The aim was to find which of 17 cadmium-doped crystals had a change in volume per atom of -0.451 %, within 0.100 %. The change in volume per atom was calculated with PET-OMat-S in UPET, one candidate at a time.

Earlier calculations had already given the distance to the site's neighbours of every candidate. These values were as follows.

```
candidate   crystal structure                                                               defect  mean distance to neighbours (Å)
Au5Sn                     R32                                           Cd-doped, cell of 24 atoms                             2.97
RbZnF3       cubic perovskite                                           Cd-doped, cell of 40 atoms                             2.23
Al2Mo                    Cmmm                                           Cd-doped, cell of 54 atoms                             2.83
CsLaS2                   R-3m                                           Cd-doped, cell of 28 atoms                             2.90
FeNi3              Cu3Au type                                           Cd-doped, cell of 32 atoms                             2.60
CsCaCl3                  Cmmm  Cd-doped, −1.5% biaxial strain in the (110) plane, cell of 30 atoms                             2.66
Ga2InBP4                 P3m1                                           Cd-doped, cell of 32 atoms                             2.50
PaNa3F8                I4/mmm                                           Cd-doped, cell of 24 atoms                             2.37
Ga5In2P7                 Imm2                                           Cd-doped, cell of 28 atoms                             2.54
Ga2S3                    P6_1                                           Cd-doped, cell of 30 atoms                             2.55
LuY2ScO6                   R3                                           Cd-doped, cell of 40 atoms                             2.41
ScAlGa2N4               P-42m                                           Cd-doped, cell of 32 atoms                             2.27
In6Sb2As3P               P3m1                                           Cd-doped, cell of 36 atoms                             2.74
CuBC4N4                 P-43m                                           Cd-doped, cell of 40 atoms                             2.18
Al5Mo                    R-3c                                           Cd-doped, cell of 36 atoms                             2.85
AlPt3                  I4/mcm                                           Cd-doped, cell of 32 atoms                             2.85
AlGaIn2O6                  Cm                                           Cd-doped, cell of 30 atoms                             2.15
```

Since earlier results for cadmium-doped crystals had mostly paired a larger distance to the site's neighbours with a smaller change in volume per atom, this relation was used to pick the next candidate.

First, Cd-doped CuBC4N4 was calculated, giving 4.073 %. A result that high called for a larger distance to the site's neighbours. The next candidate, Cd-doped Au5Sn, with a distance to the site's neighbours of 2.97 Å, gave -0.765 %. The linear estimate from the last two results pointed to a distance to the site's neighbours of about 2.92 Å, and Cd-doped CsLaS2, whose distance to the site's neighbours was 2.90 Å, came closest of the remaining crystals. It gave -1.655 %. With Cd-doped CsLaS2, the result went the wrong way despite the rule of thumb, which showed that the distance to the site's neighbours alone did not settle the matter. The search was continued. Since the value was below the target, the search moved to a smaller distance to the site's neighbours with Cd-doped In6Sb2As3P, at 2.74 Å, which gave -0.493 %. With this result, the crystal that had been sought was found after four runs.